## Matching a wanted bulk modulus across crystals that contain germanium

The task: find one of 15 crystals that contain germanium whose bulk modulus is 79.51 GPa, within 6.00 GPa. We calculate candidates one by one with MACE-MPA-0 in MACE.

Earlier calculations give the formation energy of each candidate. The table lists them.

| candidate | formation energy (eV/atom) |
|---|---|
| Hf2SiGeO8 (Cmmm) | -2.888 |
| ZrTi3Si2Ge2 (Pm) | -0.727 |
| Si3Ge3Sn2 (Pm) | 0.089 |
| HfGe2SnO6 (P4/m) | -1.873 |
| Ir7SiGe (P3m1) | 0.036 |
| In2SiGeO7 (Cm) | -2.097 |
| Si7Ge5 (P3m1) | 0.019 |
| Ge3SeS2 (P-3m1) | -0.200 |
| SiGeSn2O8 (Cmm2) | -1.981 |
| NbSi4Ge4C (R3m) | 0.257 |
| Sc2ZnGeO6 (P-6m2) | -2.539 |
| Ni3PdGe4 (Pm) | -0.326 |
| Si2Ge2SnC (P3m1) | 0.280 |
| HfCo2Ge (P4/mmm) | -0.280 |
| Ni2SiGe (P2_1/m) | -0.412 |

For crystals that contain germanium, earlier results link the two properties: when the formation energy is higher, the bulk modulus is mostly lower. We choose candidates with this in mind.

The search begins with Hf2SiGeO8, at a bulk modulus of 211.97 GPa.

This is too high. So we pick a crystal with a higher formation energy: Ni3PdGe4, with -0.326 eV/atom. It gives 120.28 GPa.

We need a lower value, so we move to a higher formation energy. Si2Ge2SnC has 0.280 eV/atom and gives 82.33 GPa.

This is within the tolerance of the target, and the search stops after three runs.